The aim is to find the pressure at which the maximum zone-centre phonon frequency without LO shift of AlS (P6_3/mmc) reaches 542.80 cm⁻¹, within 2.00 cm⁻¹. Calculations with HSE06+D3 in VASP answer this. Only the settings 0, 1.5, 3 and 6 GPa are accessible in the calculations.

A first calculation is made at 0 GPa. It yields 509.76 cm⁻¹. The first run was made at an extreme setting. Its result was too low. This left only the settings on one side as candidates. The next choice was 3 GPa, which gave 527.84 cm⁻¹. Drawing a straight line through the last two points places the target near 5.5 GPa. At 6 GPa, the nearest setting, the result is 543.63 cm⁻¹. This value is within the tolerance. The search ends after three runs.

The runs described above are summarised below in chronological order.

| pressure (GPa) | max. phonon at Γ, no LO shift (cm⁻¹) |
|---|---|
| 0 | 509.76 |
| 3 | 527.84 |
| 6 | 543.63 |